**Adjusting biaxial strain in the (0001) plane to reach a chosen volume per atom for NbN (NiAs type)**

We want the biaxial strain in the (0001) plane that brings the volume per atom of NbN (NiAs type) to 10.57 Å³, give or take 0.03 Å³. Calculations with PBEsol, run in VASP 6.6.1, are used to find it. We can run at -2, -1, 0, +1 and +2 % and at no other settings.

At −1 % the calculation returns 10.27 Å³. 0 % was chosen next because stretching a crystal usually gives it more volume and the last value was too low. It comes out at 10.42 Å³. The last two runs, joined by a straight line, point to roughly +1.0 %. Running at +1 %, the nearest available, gives 10.58 Å³. This meets the target of 10.57 Å³ to within the tolerance, and the search ends.